For InSb (wurtzite), we searched for the strain along [0001] under uniaxial stress yielding a uniaxial stress of −1.1 GPa within 0.1 GPa, with each run calculated at the MS-PBEl level in VASP 6.6.1. Runs can be carried out only at -2.4, -1.2, +1.2 and +2.4 %, with no intermediate settings.

The first run, at +2.4 %, gives 1.8 GPa. It is known that more stretching needs more tensile stress. As the value reached so far is too high, the search moves to the side this points to, where −1.2 % gives −0.7 GPa. The value approaches the target but does not yet reach it. Going further, to −2.4 %, gives −1.4 GPa. Although the target of −1.1 GPa falls between the results for −2.4 % and −1.2 %, which are neighbours among the available settings, neither lies within the tolerance. We therefore report −2.4 % as the closest setting, with −1.4 GPa. A straight line through the two results crosses the target at about −1.9 %.